**Finding the pressure at which AlNi (CsCl type) reaches a target density**

The aim is the pressure at which AlNi (CsCl type) has a density of 6.171 g/cm³, to within 0.020 g/cm³. Calculations use MACE-MPA-0 in MACE. The choice is limited to 0, 4, 8 and 12 GPa, since calculations are possible at these settings and at no others.

At 0 GPa, the first calculation gives 5.927 g/cm³. It is known that pressure raises the density. Because the current value is too low, the next run used 8 GPa and obtained 6.181 g/cm³.

That result is within the tolerance, and the search stops after two runs. Interpolating between the runs places exactly 6.171 g/cm³ near 7.69 GPa.